Locating the strain along [110] under uniaxial stress that sets the uniaxial stress of TiNbO4 (I-4m2)

Calculations with WC in SIESTA were used to find the strain along [110] under uniaxial stress at which TiNbO4 (I-4m2) has a uniaxial stress of 2.025 GPa, within 0.200 GPa. Runs can be performed at -1.6, -0.8, +0.8 and +1.6 %, and at no other setting.

A first calculation at -1.6 % yielded -1.874 GPa.

So far the result is too low. It is known that more stretching needs more tensile stress. The search therefore moves to +0.8 %. There the value is 1.046 GPa.

A linear estimate from the last two runs places the target near +1.60 %. We used the nearest available setting, +1.6 %, and obtained 2.092 GPa.

This meets the tolerance. In total, the search required three runs.